# A search through crystals of space group Cm for a given transverse speed of sound

Among 11 crystals of space group Cm, the search looks for one whose transverse speed of sound comes to 2.846 km/s, give or take 0.050 km/s, calculating candidates one by one with GFN1-xTB in tblite.

The table below gathers the mean nearest-neighbour distance of each candidate, taken from earlier calculations.

| candidate | mean nearest-neighbour distance (Å) |
|---|---|
| Si10GeSn | 2.4199 |
| Al2Ga6As7P | 2.4430 |
| Si2Ge3Sn | 2.4680 |
| ScGa5N6 | 1.9687 |
| AlGa2In3P6 | 2.4385 |
| Al4Ga2AsP5 | 2.4019 |
| SiGe4Sn5 | 2.5269 |
| Al2Ga2SbAs3 | 2.4617 |
| Ga4InAs2P3 | 2.4441 |
| NbSi3Ge2C2 | 2.1009 |
| Al6SbAs4P | 2.3952 |

Past results for crystals of space group Cm suggest that a larger mean nearest-neighbour distance mostly comes with a lower transverse speed of sound. The search leans on that tendency when picking candidates.

First in line is Si10GeSn, with a calculated transverse speed of sound of 3.847 km/s. That is too high, so the next candidate should have a larger mean nearest-neighbour distance: SiGe4Sn5, with 2.5269 Å. It gives 2.067 km/s. A linear estimate places the target at a mean nearest-neighbour distance of around 2.4801 Å, so the next candidate is Si2Ge3Sn, whose mean nearest-neighbour distance is 2.4680 Å. It gives 2.693 km/s. On a linear estimate from the last two results, the target lies at a mean nearest-neighbour distance near 2.4536 Å. Al2Ga2SbAs3, with 2.4617 Å, is the closest of the remaining crystals and gives 2.272 km/s. Al2Ga2SbAs3 breaks the rule of thumb by moving away from the target, so more than the mean nearest-neighbour distance must be at work. The search continues nonetheless. Since the value is below the target, the search moves to a crystal with a smaller mean nearest-neighbour distance, namely AlGa2In3P6 (2.4385 Å), which gives 2.810 km/s. This is within the tolerance of the target value, so this crystal is the answer.